The question here is which of 9 crystals of space group R3m has a transverse speed of sound of 5.1 km/s, to within 0.1 km/s. I calculated the transverse speed of sound of the candidates one after another with PBEsol, using the unnamed plane-wave code. The volume per atom of every candidate is known from earlier calculations and is given in the following table.

```
candidate  volume per atom (Å³)
VWPC                      11.82
Zn5TeSeS3                 21.47
Ga5AsP4                   20.59
Sr2ClF3                   19.58
HgCdTe2                   34.34
InCdSbS                   29.76
ZrTi2NbN4                 10.22
Hg5TeSeS3                 27.75
Cd5TeSeS3                 27.10
```

Within crystals of space group R3m, earlier calculations show that the transverse speed of sound mostly moves against the volume per atom, such that a larger volume per atom means a lower transverse speed of sound. The search followed this trend.

I began with HgCdTe2 and found a transverse speed of sound of 1.4 km/s.

The value falls short of the target. I therefore chose a candidate with a smaller volume per atom, namely ZrTi2NbN4 (10.22 Å³), and obtained 5.0 km/s.

This matches the target of 5.1 km/s within the tolerance, so the search ended here after two runs.